Finding the strain along [010] under uniaxial stress at which Ga8SbP7 (Cm) reaches a target volume per atom

At what strain along [010] under uniaxial stress is the volume per atom of Ga8SbP7 (Cm) equal to 21.858 Å³, within 0.030 Å³? We answer with PBE runs in VASP 6.6.1. The search is restricted to 0, +1.5, +3 and +4.5 %, since no other settings can be run.

Run 1, at +1.5 %, gives 22.060 Å³.

The value is too high. We know that stretching a crystal usually gives it more volume, so 0 % is the setting to try, and it yields 21.866 Å³.

This is within the tolerance, and the search stops here, after two runs.